Among 11 crystals that contain potassium, the one with a minimum direct gap of 5.847 eV, within 0.200 eV, is sought. Candidates are calculated one after another with mBJ, using VASP. The crystal structures were relaxed beforehand with r2SCAN, a different method from the one used for these values.

For each candidate, the mean atomic mass is known in advance. The values are:

```
candidate,mean atomic mass (u)
K2Te (antifluorite),68.6
K2CO3 (P6_3/mmc),23.0
K2GePbO4 (C2),52.8
KLaGeO4 (P4/nmm),44.9
K6ZnSe4 (P6_3mc),56.0
K2LiSbCl6 (Fm-3m),42.0
K2SnF6 (Fm-3m),34.5
K3AuO (Pm-3m),66.1
K2Zn6O7 (P4_2/mnm),38.8
KPH2SeO3 (Cm),24.9
KLaZr2O6 (Pmm2),45.6
```

In selecting candidates, use was made of the observation that crystals that contain potassium with a higher mean atomic mass mostly have a smaller minimum direct gap, according to earlier results.

The first calculation, for K2GePbO4, yields a minimum direct gap of 4.306 eV.

The result lies below the target, so K2LiSbCl6, whose mean atomic mass is lower at 42.0 u, is calculated next. It yields 3.949 eV.

The result for K2LiSbCl6 moved away from the target, contrary to the rule of thumb, so the mean atomic mass does not alone determine the outcome. The search continues. To raise the result, a candidate with a lower mean atomic mass is selected: KPH2SeO3 (24.9 u), giving 5.979 eV.

This crystal is therefore the one sought.